We look for a crystal with an ionisation energy of 6.9 eV, within 0.1 eV. There are 11 films that contain sodium to choose from. Each candidate is calculated on its own, with LDA in SIESTA. Structure relaxation was a separate step. It used another method, PBEsol. The table below shows the band gap for each candidate. These values come from earlier calculations.

```
candidate,crystal structure,film,band gap (eV)
NaBH4(001),P4_2/nmc,14.5 Å,5.92
NaPN2(110),I-42d,8.8 Å,2.85
NaLiS2(010),C2/m,11.4 Å,0.95
Na2PS3(110),C2/m,5.6 Å,2.87
NaLi5P2(11-20),P3m1,6.5 Å,0.93
NaLiSb2Se4(010),Cm,14.3 Å,0.35
K4NaCl5(010),Immm,9.2 Å,5.05
NaAgBrCl(11-20),R3m,8.1 Å,2.44
NaLi2H3(10-10),P-3m1,10.5 Å,2.43
NaSi2N3(110),Cmc2_1,14.3 Å,3.36
Na2SO4(010),Fddd,7.3 Å,4.23
```

Earlier results for films that contain sodium show a pattern. Those with a larger band gap mostly have a higher ionisation energy. This guides our choice.

1. For NaLiS2(010), the first candidate, the ionisation energy is 4.7 eV.
2. The result is too low, so we go to a larger band gap. The next candidate is Na2SO4(010) (band gap 4.23 eV). We get 6.4 eV.
3. A straight line through the last two results puts the target at a band gap of about 5.19 eV. Of the crystals left, K4NaCl5(010) comes nearest, with 5.05 eV. It gives 6.3 eV.
4. With K4NaCl5(010), we are further from the target than before. The rule of thumb is not exact, and the band gap is not the whole story. We continue. Since the value is too low, we pick NaBH4(001), whose band gap is larger at 5.92 eV. The calculation gives 6.9 eV.

So this crystal is the one we wanted. We stop.